**GeTe (rock salt): setting the volume per atom through the choice of biaxial strain in the (001) plane**

The question is at which biaxial strain in the (001) plane the volume per atom of GeTe (rock salt) reaches 27.24 Å³, within 0.20 Å³. I approached it with PBEsol calculations in the unnamed code. Runs are possible at -3, -1.5, 0, +1.5 and +3 % and at no other settings.

At 0 %, the calculation gives 25.73 Å³. Because stretching a crystal usually gives it more volume, and the current value is too low, the appropriate next step is +3 %. The run there gives 27.31 Å³. This agrees with 27.24 Å³ within the tolerance, so no further runs are needed.